At what pressure does the change in volume per atom of LiZnAs (half-Heusler) come to -12.986 %, within 0.500 %? To answer this, we carried out r2SCAN+rVV10 calculations with VASP 6.6.1. Runs could be performed only at 4, 8, 12 and 16 GPa.

The first run, at 8 GPa, gives -9.749 %.

The value is above the target. Since one run alone cannot tell us which way to go, we tried 16 GPa next and obtained -15.922 %.

A straight line through the last two runs reaches the target at about 12.2 GPa. The nearest available setting is 12 GPa, which gives -13.150 %.

With this, the target of -12.986 % is met within the tolerance, and the search is finished after three runs.